Finding the biaxial strain in the (100) plane at which the mean nearest-neighbour distance of CaCuO2 (P4/mmm) is 2.0451 Å, within 0.0040 Å, took several PBEsol calculations in VASP, which I describe below. I should add that I can only run the calculations at -4.5, -3, -1.5 and 0 % and at nothing in between.

The first run, at 0 %, gave 2.0536 Å. The value so far was too high, and since stretching a crystal usually moves its atoms apart, the next setting had to lie on the side that corrects this. I chose -3 %, which gave 2.0154 Å. The results at -3 % and 0 % lie on either side of the target, so I ran -1.5 %, which sits between them. It came out at 2.0344 Å. The search ended without a match. The target of 2.0451 Å lies between the results for the neighbouring settings -1.5 % and 0 %, but neither comes within the tolerance. 0 % is the closer one, giving 2.0536 Å. Interpolating linearly between the two, the target would be reached at about -0.7 %.